This section searches 11 crystals that contain oxygen for a density of 2.60 g/cm³ ± 0.30 g/cm³. Calculations use PBEsol in GPAW, one candidate at a time. Mean atomic mass of the candidates, known in advance:

```
candidate,structure,mean atomic mass (u)
TaFeO4,Cmmm,50.1
Co2TeO,P3m1,65.4
ZrHf2O6,P-3m1,60.5
TaWO4,Cmmm,71.5
SnPbO3,cubic perovskite,74.8
MgAl4CdO8,F-43m,26.6
NbBO4,I4_1/amd,28.0
HgO,zinc blende,108.3
LuAlO3,P3m1,50.0
HfWO4,P2_13,71.1
SiO2,I-4m2,20.0
```

For crystals that contain oxygen, earlier results indicate that the density is mostly higher where the mean atomic mass is higher. Candidates are selected accordingly.

For LuAlO3, the first candidate, the calculation gives 7.12 g/cm³.

Too high. Next candidate with a lower mean atomic mass: SiO2 (20.0 u), result 1.55 g/cm³.

Fitting a straight line to the last two points gives a mean atomic mass of about 25.7 u. MgAl4CdO8, at 26.6 u, is the nearest match left. It yields 4.37 g/cm³.

The search ended without a match. Based on the results so far and the rule that guided the search, the wanted crystal should have a mean atomic mass between 20.0 u and 26.6 u. None of the untried candidates lies in that range. The closest result was that of SiO2, at 1.55 g/cm³.